## Locating a target minimum optical phonon frequency for Pt (hcp) by scanning the strain along [0001] under uniaxial stress

For Pt (hcp), the strain along [0001] under uniaxial stress giving a minimum optical phonon frequency of 15 cm⁻¹ within 1 cm⁻¹ is sought through PBE calculations in CP2K 2026.2. We considered exclusively the values -1.5, -0.75, 0 and +0.75 %.

Starting from −1.5 %, the result is 32 cm⁻¹. Here the first setting, taken from one end of the range, gave too high a result. Consequently, the search moves to 0 %, which gives 22 cm⁻¹. Following a straight line through the latest pair of runs points to roughly +1.05 %. The calculation at +0.75 % returns 15 cm⁻¹. Since this matches the target of 15 cm⁻¹ within the tolerance, no further runs are needed.